In search of the right biaxial strain in the (100) plane: the volume per atom of Ti2NbAl12Mo (Pmmm)

My question here is simple: what biaxial strain in the (100) plane brings the volume per atom of Ti2NbAl12Mo (Pmmm) to 15.271 Å³, give or take 0.020 Å³? To find out, I ran PBEsol calculations in GPAW. The settings available to me were limited to -1.5, -1, -0.5 and 0 %.

The first calculation, at -1 %, comes out at 15.173 Å³. So far the value was too low. It is well established that stretching a crystal usually gives it more volume, so the next setting to try was 0 %, and it gave 15.381 Å³. A straight line through the last two runs reaches the target at about -0.53 %. The nearest setting available is -0.5 %, and it gives 15.277 Å³. That result lies within the tolerance, so three runs were all it took.